Selecting among crystals of space group Imm2 by minimum optical phonon frequency

This part of the data set looks for a crystal among 12 crystals of space group Imm2 whose minimum optical phonon frequency is 65.89 cm⁻¹, to within 9.00 cm⁻¹. Candidates are calculated one after the other with GFN1-xTB in tblite. Earlier calculations supply the bulk modulus of the candidates, and the table below gathers these values.

| candidate | bulk modulus (GPa) |
|---|---|
| In7P6N | 66.1 |
| Ga3In2As5 | 59.5 |
| In3AsP2 | 62.3 |
| Al3Ga2As4P | 64.0 |
| AlGa2P3 | 69.3 |
| Al2Ga2InP5 | 71.4 |
| B3AsP2 | 158.6 |
| B3PN2 | 271.8 |
| Ga5AsP4 | 66.5 |
| Al2GaAs3 | 62.9 |
| Si3Ge2Sn | 74.8 |
| B3P2N | 207.9 |

For crystals of space group Imm2, earlier results show that the bulk modulus and the minimum optical phonon frequency mostly rise together, with a higher bulk modulus usually meaning a higher minimum optical phonon frequency. This pattern guided which candidates were tried. The first candidate is AlGa2P3, which gives 89.79 cm⁻¹. To bring the value down, the search turns to Ga3In2As5, which has a lower bulk modulus of 59.5 GPa. Its result is 19.60 cm⁻¹. That result is too low, so the next candidate is a crystal with a higher bulk modulus: Ga5AsP4, whose bulk modulus is 66.5 GPa. It gives 63.69 cm⁻¹. This crystal is therefore the one the search was looking for, found after three runs.